**Finding the biaxial strain in the (110) plane at which MgO (rock salt) reaches a wanted volume per atom**

At which biaxial strain in the (110) plane does the volume per atom of MgO (rock salt) reach 9.71 Å³, within 0.03 Å³? We answer this with PBEsol calculations in VASP 6.6.1. Runs can be performed at 0, +1.2, +2.4 and +3.6 %, but not at any intermediate setting.

We start at 0 %, which gives 9.33 Å³.

The value we have is too low, and stretching a crystal usually gives it more volume. This places the next run at +1.2 %, which returns 9.51 Å³.

Fitting a straight line to the last two runs gives about +2.5 %. Running at +2.4 %, the nearest setting, yields 9.69 Å³.

This matches the target of 9.71 Å³ within the tolerance, so the search ends.